### Worked example: choosing among crystals that contain indium by minimum direct gap

Consider 13 crystals that contain indium. Using revPBE in SIESTA, we calculate the minimum direct gap candidate by candidate until one reaches 1.301 eV within 0.050 eV. Before these calculations, the structures were relaxed with PBEsol, a different method. For each candidate we already know the mean atomic mass, as shown in the following table.

| candidate | mean atomic mass (u) |
|---|---|
| YGa4InN6 (Cm) | 47 |
| Sc2AlIn2N5 (R3m) | 42 |
| AlIn2N3 (P-3m1) | 50 |
| YSc4In3N8 (Pm) | 45 |
| InCuO2 (R-3m) | 53 |
| InHO2 (Pmn2_1) | 37 |
| YScInN3 (P3m1) | 48 |
| Al2GaIn3As3P3 (Cm) | 65 |
| Sc2In2BN5 (R3m) | 40 |
| ScGa4InN6 (Cm) | 44 |
| AlIn3Sb4 (R3m) | 107 |
| Mg3AlInO6 (R3m) | 28 |
| Ba2NbInO6 (P4/mmm) | 58 |

Earlier results for crystals that contain indium show that mean atomic mass and minimum direct gap mostly move in opposite directions, so that a higher mean atomic mass tends to go with a smaller value of minimum direct gap. We use this to guide the choice among the candidates. First we calculate Mg3AlInO6 and obtain a minimum direct gap of 1.925 eV. Since the result is too high, we choose AlIn2N3, whose mean atomic mass of 50 u is higher. The calculation gives 1.273 eV. This is the crystal we were looking for, and it took two runs to find it.